This section looks for the biaxial strain in the (001) plane that gives AlGa3In2As6 (Cm) a band gap of 1.209 eV, within 0.002 eV. All runs use mBJ in VASP. The structures used here come from an earlier relaxation with r2SCAN. Calculations are available only at -2.4, -1.2, 0, +1.2 and +2.4 %.

Run 1 is at 0 % and gives 1.161 eV. The target is higher than this. To learn which way to go, a second run is made at +1.2 %. It yields 1.073 eV. By a straight line through the last two results, the target lies at about −0.7 %. Of the available settings, −1.2 % is nearest. It yields 1.210 eV. The tolerance is met. The search took three runs in total.